**Selecting from crystals with the half-Heusler structure by transverse speed of sound**

One at a time, 12 crystals with the half-Heusler structure are calculated with PBEsol in VASP until one has a transverse speed of sound of 2.72 km/s, within 0.09 km/s. The mean atomic mass of each candidate is already known:

| candidate | mean atomic mass (u) |
|---|---|
| ScCuSn | 75.7 |
| LiMgSb | 51.0 |
| VCoSi | 46.0 |
| HfRhP | 104.1 |
| ScAuSn | 120.2 |
| YPdSn | 104.7 |
| LiGaC | 29.6 |
| ScPdAs | 75.4 |
| NbGaPt | 119.2 |
| MgAgSn | 83.6 |
| ScAgSn | 90.5 |
| ZrPtSn | 135.0 |

Among crystals with the half-Heusler structure, a higher mean atomic mass mostly goes with lower values of transverse speed of sound, according to earlier results. The search uses this.

Calculated first, ScPdAs gives 2.54 km/s.

That is too low, so a crystal with a lower mean atomic mass comes next: LiMgSb, with 51.0 u. It gives 2.75 km/s.

The search therefore ends here with the crystal sought.